Aim: find the biaxial strain in the (001) plane at which La2YAl3O9 (Cmmm) has a minimum direct gap of 3.106 eV, within 0.020 eV, using PBE in VASP. The only available settings are 0, +1, +2 and +3 %.

First run at 0 %: 3.498 eV. Because the first run already sits at the end of the available range and its result is too high, the search continues on the one remaining side with +2 %, which yields 3.246 eV.

From the last two runs, a straight line points to about +3.1 %. Running at the nearest setting, +3 %, gives 3.117 eV. The result is within tolerance, which ends the search after three runs.